The aim is to find which of 9 crystals of space group Cm that contain tin has a mean nearest-neighbour distance of 2.58 Å, to within 0.02 Å. The mean nearest-neighbour distance is calculated for one candidate at a time with LAK in VASP. For each candidate, the mean atomic mass is known in advance:

```
candidate,mean atomic mass (u)
Ti2SnPb3O9,65
SnPbBiSbCl2O4,79
ZrTiSnPb3O9,68
SiGe2Sn3,88
Si3GeSn2,66
Si3Ge5SnPb,77
Zr2SnPb3O9,71
Zr3GeSn2,97
Si2Ge3Sn,65
```

The choice is guided by earlier results for crystals of space group Cm that contain tin: in these, the mean nearest-neighbour distance is mostly larger where the mean atomic mass is higher.

1. The first candidate is Si3Ge5SnPb, with a mean nearest-neighbour distance of 2.50 Å.
2. As the result is too low, the search moves to a higher mean atomic mass, choosing SnPbBiSbCl2O4 (79 u). This gives 2.42 Å.
3. For SnPbBiSbCl2O4 the result moves away from the target, which shows that the mean atomic mass does not decide everything. As the result is too low, the search moves to a higher mean atomic mass, choosing SiGe2Sn3 (88 u). This gives 2.58 Å.

This is the crystal that matches 2.58 Å, so the search finishes here.